### Determination of the biaxial strain in the (111) plane at which InTe (rock salt) attains a prescribed mean nearest-neighbour distance

This problem asks for the biaxial strain in the (111) plane that brings the mean nearest-neighbour distance of InTe (rock salt) to 3.056 Å, within 0.002 Å. Each run is a PBEsol calculation in the unnamed code. The settings for which runs can be made are limited to -3, -2, -1 and 0 %. Values between or beyond these cannot be calculated.

The search begins at -2 %, where the result is 3.062 Å. The current value is too high. It is known that stretching a crystal usually moves its atoms apart, so the search continues with -3 %, which yields 3.053 Å. No available setting meets the target of 3.056 Å. The neighbouring settings -3 % and -2 % bracket it, yet both results fall outside the tolerance. The nearest is -3 %, at 3.053 Å, and linear interpolation between the two places the target at about -2.7 %.